**Selection among point defects in crystals that contain sulfur by maximum gap near the Fermi level**

This section describes a search among 13 point defects in crystals that contain sulfur for one whose maximum gap near the Fermi level equals 0.6 eV, within 0.1 eV. Each candidate is calculated individually with PBEsol in SIESTA.

Earlier calculations provide the change in volume per atom for every candidate, as summarised in the following table.

| candidate | crystal structure | defect | change in volume (%) |
|---|---|---|---|
| Zn6SeS5 | P3m1 | Br-doped, cell of 36 atoms | 2.767 |
| TaCu3S4 | P-43m | 16.7% Zn | 0.571 |
| ZnS | zinc blende | 25% Ag | 3.903 |
| Zn2SeS | P-4m2 | 12.5% Al, +0.5% biaxial strain in the (001) plane | 1.841 |
| MgIn2S4 | I4_1/amd | Si-doped, cell of 28 atoms | -2.388 |
| Cd2SeS | P3m1 | 11.1% Cl | 1.728 |
| Pb4SeS3 | P4/mmm | N-doped, cell of 32 atoms | -1.901 |
| Cu2ZnSnS4 | I-4 | Ti-doped, cell of 40 atoms | -1.242 |
| ZnHgS2 | Cm | 16.7% Al | -0.887 |
| CdS | zinc blende | N-doped, cell of 32 atoms | -2.917 |
| Cd3HgS4 | Amm2 | Al-doped, cell of 32 atoms | -0.427 |
| Zn3Al2S6 | R3 | 16.7% P | 0.465 |
| Li2S | antifluorite | Cd-doped, cell of 48 atoms | 2.740 |

In earlier results for point defects in crystals that contain sulfur, those with a larger change in volume per atom have mostly shown a larger maximum gap near the Fermi level. The search makes use of this relation when selecting candidates.

The search begins with Zn2SeS with 12.5% Al. Its maximum gap near the Fermi level is calculated to be 1.5 eV. Since the result exceeds the target, the next candidate should have a smaller change in volume per atom. Al-doped Cd3HgS4, at -0.427 %, is selected and yields 0.8 eV. Fitting a straight line to the last two points gives a change in volume per atom of roughly -1.075 % for the target. Among the candidates left, Ti-doped Cu2ZnSnS4, with -1.242 %, is closest. Its result is 0.6 eV. The value agrees with the target of 0.6 eV within the tolerance, so this crystal is the one being looked for.